### Picking out one of the crystals of three elements by its band gap

Goal: find, among 17 crystals of three elements, a crystal with a band gap of 3.96 eV, within 0.20 eV. We run HSE06 in the unnamed plane-wave code on one candidate at a time. The geometries come from an earlier relaxation with LDA.

What we do know up front is the mean atomic mass of every candidate:

| candidate | mean atomic mass (u) |
|---|---|
| CdNiS2 (Fd-3m) | 58.81 |
| ReMoO6 (P42_12) | 47.27 |
| ZrTiO4 (I-4m2) | 33.85 |
| ZnNiTe2 (R3m) | 94.82 |
| Na3ClO (Pm-3m) | 24.08 |
| Zn6WO8 (Fm-3m) | 46.94 |
| GaAlSb2 (Cm) | 85.06 |
| GaAlAs2 (P-4m2) | 61.64 |
| LuTaO4 (Pc) | 69.99 |
| BaTiO3 (P4mm) | 46.64 |
| Al2GaP3 (P3m1) | 36.10 |
| Sc3InN4 (Pm-3m) | 38.21 |
| ZnSn5Se6 (Cmm2) | 94.40 |
| CuRhF8 (Imm2) | 31.84 |
| LiAlO2 (P6_3/mmc) | 16.48 |
| NbSbO4 (Cmmm) | 46.44 |
| Ti3SiC4 (P-43m) | 27.47 |

Earlier results for crystals of three elements show that those with a higher mean atomic mass mostly have a smaller band gap. We can use that to guide the choice.

The first candidate is Sc3InN4, which gives 1.31 eV. Since the result is below the target, we pick LiAlO2 with its lower mean atomic mass of 16.48 u. That gives 5.73 eV. The linear estimate from the last two results says mean atomic mass should be about 25.18 u. We take Na3ClO, with 24.08 u, the closest left, and get 3.78 eV. This crystal fits, and the search ends after three runs.